Search among crystals that contain tellurium for a target formation energy

Among 9 crystals that contain tellurium, a crystal with a formation energy of -0.567 eV/atom, to within 0.010 eV/atom, was sought. Candidates were calculated one after another with PBEsol+D3(BJ), using GPAW 26.7.0. For each candidate, the mean nearest-neighbour distance obtained in earlier calculations is listed in the table that follows.

```
candidate,mean nearest-neighbour distance (Å)
BeCd3TeSe3 (P3m1),2.477
Zn4TeSe2S (P3m1),2.394
KGaTeO (Pmm2),2.300
Al4TeSe2S (P3m1),2.456
Hg4TeSe3 (P-43m),2.660
Mg2AlAuTe4 (I-42m),2.651
ZnCd3TeSe3 (P3m1),2.557
AlAgTe2 (I-42d),2.630
Ga4TeSe2S (P3m1),2.445
```

Earlier results for crystals that contain tellurium showed that those with a larger mean nearest-neighbour distance mostly had a higher formation energy, and this guided the choice of candidates. The first candidate was AlAgTe2, whose formation energy came out as -0.196 eV/atom. As the value exceeded the target, the next candidate was Ga4TeSe2S, whose mean nearest-neighbour distance was smaller at 2.445 Å. The result was -0.478 eV/atom. By a linear estimate from the two latest results, the target corresponds to a mean nearest-neighbour distance of about 2.387 Å. The closest remaining candidate, Zn4TeSe2S at 2.394 Å, yielded -0.561 eV/atom. The crystal was therefore the one sought, and the search concluded.